This section locates the pressure at which the calculated density of NiRuSi4 (R-3m) equals 5.462 g/cm³, within 0.009 g/cm³. All runs use PBEsol in VASP. No setting other than 0, 1.5, 3, 4.5 and 6 GPa can be sampled.

Starting from 0 GPa, the calculation gives 5.416 g/cm³. The value obtained so far is too low. It is known that pressure raises the density, so the search moves to 3 GPa and obtains 5.512 g/cm³. Linear estimation from the two latest runs gives about 1.4 GPa. The nearest available setting is 1.5 GPa, which returns 5.465 g/cm³. The search ends at 1.5 GPa, where the result of 5.465 g/cm³ matches 5.462 g/cm³ within tolerance, after three runs.